The aim is to find the pressure at which the lattice parameter a of Zn8SeS7 (P3m1) reaches 3.639 Å, within 0.010 Å. Calculations with MACE-MPA-0 in MACE answer this. Only the settings 0, 5, 10, 15 and 20 GPa were available for the runs.

At 0 GPa, the calculation yields 3.878 Å. The value obtained so far is too high. Since pressure usually shortens the lattice parameters, the search moves to 5 GPa. This run gives 3.797 Å.

Fitting a straight line to the last two runs points to about 14.8 GPa. We take 15 GPa as the nearest option. The result is 3.687 Å. By a linear estimate, the target lies at roughly 19.4 GPa. The run is made at 20 GPa, the nearest available setting. It returns 3.642 Å. The tolerance is met, and the search stops after four runs.